Finding the pressure that gives InAg3 (Cu3Au type) the wanted Fermi velocity

We want to know at what pressure the Fermi velocity of InAg3 (Cu3Au type) comes to 13.955 ×10⁵ m/s, give or take 0.060 ×10⁵ m/s. To find out, we run SCAN in GPAW 26.7.0. Structure relaxation was done beforehand, using PBEsol. The settings we are able to run are 0, 5, 10, 15 and 20 GPa, and no others.

At 0 GPa, our first calculation gives 12.892 ×10⁵ m/s.

The first run, at the outermost setting, gave a value that is too low. With that, the search can only move in one direction. Next comes 5 GPa, with a result of 13.323 ×10⁵ m/s.

A linear estimate from the last two runs points to about 12.3 GPa. We take 10 GPa, the closest available setting, and get 13.671 ×10⁵ m/s.

A straight line through the last two runs reaches the target at about 14.1 GPa. The nearest setting available is 15 GPa, which gives 13.913 ×10⁵ m/s.

That falls within the tolerance, so the search is finished.